Searching films with (110) faces for a given surface energy

Out of 12 films with (110) faces, which one has a surface energy of 1.868 J/m², within 0.060 J/m²? We calculate surface energy one candidate at a time with PET-OMat-S+D3(BJ) in UPET 0.3.1.

Let's start from what we have: the mean nearest-neighbour distance of every candidate, known from earlier calculations.

| candidate | crystal structure | film | mean nearest-neighbour distance (Å) |
|---|---|---|---|
| CdSe(110) | zinc blende | 8.8 Å | 2.61 |
| CdS(110) | zinc blende | 18.8 Å | 2.52 |
| YSc3InN5(110) | I4mm | 4.6 Å | 2.18 |
| Hf2InPt2Sb(110) | I-42d | 4.5 Å | 2.65 |
| ZnSe(110) | zinc blende | 12.0 Å | 2.42 |
| GaAlAs2(110) | I-42d | 18.0 Å | 2.45 |
| InSb(110) | zinc blende | 14.1 Å | 2.83 |
| VCrO4(110) | Cmcm | 13.8 Å | 1.77 |
| MgSiN2(110) | I-42d | 6.5 Å | 1.78 |
| CsTlICl(110) | P4mm | 6.8 Å | 3.13 |
| GaSb(110) | zinc blende | 8.6 Å | 2.66 |
| In2Ge2O7(110) | C2/m | 16.0 Å | 1.84 |

For films with (110) faces, a larger mean nearest-neighbour distance has mostly gone with a lower surface energy in earlier results, so that's a useful guide here.

Our first calculation is for GaSb(110), and it gives 0.668 J/m². Too low. Next is In2Ge2O7(110), whose mean nearest-neighbour distance is smaller at 1.84 Å, and it gives 1.018 J/m². This is too low. A crystal with a smaller mean nearest-neighbour distance is next. This is VCrO4(110), with a mean nearest-neighbour distance of 1.77 Å. It gives 1.904 J/m². This crystal fits, and the search ends after three runs.